Using PBEsol in CP2K, the maximum zone-centre phonon frequency without LO shift is calculated for candidates from a set of 13 crystals that contain lead, one after another, until one reaches 117.0 cm⁻¹ within 10.0 cm⁻¹. Earlier calculations give the mean nearest-neighbour distance of each candidate, as listed in the following table.

```json
[
  {"candidate": "Si2PbC3", "structure": "Imm2", "mean nearest-neighbour distance (Å)": 1.95},
  {"candidate": "Pb2SbCl", "structure": "P3m1", "mean nearest-neighbour distance (Å)": 3.06},
  {"candidate": "AgAuPb2", "structure": "Heusler", "mean nearest-neighbour distance (Å)": 3.14},
  {"candidate": "Pb4TeSeS2", "structure": "P3m1", "mean nearest-neighbour distance (Å)": 2.93},
  {"candidate": "SnPbPCl", "structure": "R3m", "mean nearest-neighbour distance (Å)": 2.92},
  {"candidate": "Zn2PbN2", "structure": "P-3m1", "mean nearest-neighbour distance (Å)": 2.22},
  {"candidate": "SnPbSeS", "structure": "R3m", "mean nearest-neighbour distance (Å)": 2.96},
  {"candidate": "Pb2SbI", "structure": "P3m1", "mean nearest-neighbour distance (Å)": 3.18},
  {"candidate": "KPb2Br5", "structure": "I4/mcm", "mean nearest-neighbour distance (Å)": 3.06},
  {"candidate": "Pb2SbBr", "structure": "P3m1", "mean nearest-neighbour distance (Å)": 3.12},
  {"candidate": "CdPbTeSe", "structure": "R3m", "mean nearest-neighbour distance (Å)": 2.98},
  {"candidate": "GePbTeS", "structure": "R3m", "mean nearest-neighbour distance (Å)": 2.88},
  {"candidate": "LiPb", "structure": "Fd-3m", "mean nearest-neighbour distance (Å)": 3.22}
]
```

Among crystals that contain lead, a larger mean nearest-neighbour distance has mostly gone with a lower maximum zone-centre phonon frequency without LO shift in earlier results, and the search makes use of this.

The first candidate is Pb2SbCl, whose maximum zone-centre phonon frequency without LO shift comes out as 130.4 cm⁻¹.

Because the last result is too high, the search moves to a crystal with a larger mean nearest-neighbour distance, namely Pb2SbBr (3.12 Å). The result is 118.9 cm⁻¹.

This crystal meets the target of 117.0 cm⁻¹ within the tolerance, and the search ends after two runs.